## Searching crystals that contain tantalum for a wanted density

In this exercise, the density of 14 crystals that contain tantalum is calculated one at a time with SevenNet-0 in SevenNet 0.13.0 until one comes within 0.300 g/cm³ of 5.193 g/cm³.

Below, the known mean atomic mass of each candidate is listed:

| candidate | mean atomic mass (u) |
|---|---|
| ScTaGe2O6 (Pmm2) | 47 |
| HfTi2TaO8 (C2/m) | 49 |
| TaNbCrN3 (Imm2) | 61 |
| Ca2TiTaO6 (P4/mmm) | 40 |
| Ba2ScTaO6 (Fm-3m) | 60 |
| Ta2PdO6 (Cmmm) | 63 |
| Na3Ta2AgSb2O12 (R3) | 49 |
| ZrHfTaNb2N5 (Imm2) | 71 |
| Na4TaO4 (I4/m) | 37 |
| TaAg2Pt2 (Cm) | 157 |
| TaOsBi2O8 (I-4) | 76 |
| TiTaCo9Mo (P4mm) | 71 |
| TaNbS5 (I4mm) | 62 |
| TaNbV2O8 (C222) | 42 |

For crystals that contain tantalum, the mean atomic mass and the density mostly rise together in earlier results, with a higher mean atomic mass going with a higher density. The choice below follows this. Starting with HfTi2TaO8, the result is 6.952 g/cm³. That is too high, so the next candidate should have a lower mean atomic mass: Na4TaO4, with 37 u. It gives 3.943 g/cm³. Taking a straight line through the last two points, the target falls at a mean atomic mass of about 42 u. Nearest among the rest is TaNbV2O8 at 42 u, giving 5.404 g/cm³. Here the search ends, since this is the crystal we wanted.